# Volume per atom of Al5Cu6 (C2/c) as a function of biaxial strain in the (001) plane

Calculations with PBEsol in VASP are used to determine the biaxial strain in the (001) plane at which Al5Cu6 (C2/c) has a volume per atom of 14.32 Å³, within 0.03 Å³. Calculations are available only at 0, +1, +2 and +3 %, so the question can be answered only for these settings.

Starting at 0 %, the calculation returns 14.24 Å³.

It is known that stretching a crystal usually gives it more volume. With the current value too low, the search therefore continues at +1 %, where the result is 14.37 Å³.

The target 14.32 Å³ falls between the results for 0 % and +1 %, which are adjacent settings. Both miss the tolerance. Closest: +1 %, at 14.37 Å³. A straight line between the two results crosses the target near +0.6 %.